We look for the strain along [001] under uniaxial stress that gives LaIr2Si2 (P4/nmm) a volume per atom of 17.230 Å³, within 0.009 Å³. Each run is a PBEsol calculation in Quantum ESPRESSO 7.5. Runs were possible at a fixed set of settings only. These were -1, 0, +1 and +2 %.

The first run is at 0 %. It gives 17.283 Å³. The search tries -1 % next and gets 17.225 Å³. The reason for this choice is simple. The value was too high, and stretching a crystal usually gives it more volume. This is close enough to the target of 17.230 Å³. The search stops after two runs.